Question: which of these 12 crystals that contain germanium reaches a minimum direct gap of 1.1 eV, within 0.1 eV? We answer it with rVV10 in VASP 6.6.1, one candidate per run. The crystal structures were relaxed beforehand with another method, PBEsol.

Below is the mean atomic mass of each candidate. These values are already known.

| candidate | mean atomic mass (u) |
|---|---|
| Si2GeC3 (P3m1) | 27.47 |
| ZnGeSn2O6 (R3) | 47.14 |
| SiGe (Cm) | 50.36 |
| Si6Ge7Sn (R3) | 56.83 |
| Si11Ge (P3m1) | 31.80 |
| GeO2 (P6_222) | 34.88 |
| SiGe5C6 (P31m) | 38.61 |
| Ge3N4 (I-43d) | 39.13 |
| SiGe5N8 (Pm) | 35.95 |
| Ge4SnTe5 (Cm) | 104.72 |
| Si4GeSnN8 (Pm) | 29.70 |
| ZrTiGe2O6 (Pmm2) | 38.03 |

We use a trend from earlier results. In crystals that contain germanium, a higher mean atomic mass usually comes with a smaller minimum direct gap. For ZnGeSn2O6, the first candidate, the minimum direct gap is 2.2 eV. The result is too high. Next comes a crystal with a higher mean atomic mass. We take Si6Ge7Sn (56.83 u) and get 1.1 eV. This value is close enough to 1.1 eV. We have found our crystal.